The task is to find the pressure at which the mean nearest-neighbour distance of TaN (WC type) reaches 2.198 Å, within 0.001 Å. This is answered by calculations with MS2 in VASP 6.6.1. Runs are possible at 0, 3, 6 and 12 GPa, and at no intermediate or other setting.

Starting at 0 GPa, the calculation gives 2.221 Å.

The current value is too high. It is known that pressure usually brings the atoms closer together, so the search continues with 3 GPa, which yields 2.215 Å.

A linear estimate from the last two results places the target at about 11.5 GPa. The closest setting available, 12 GPa, gives 2.198 Å.

The target is thus met within the tolerance, and the search concludes after three runs.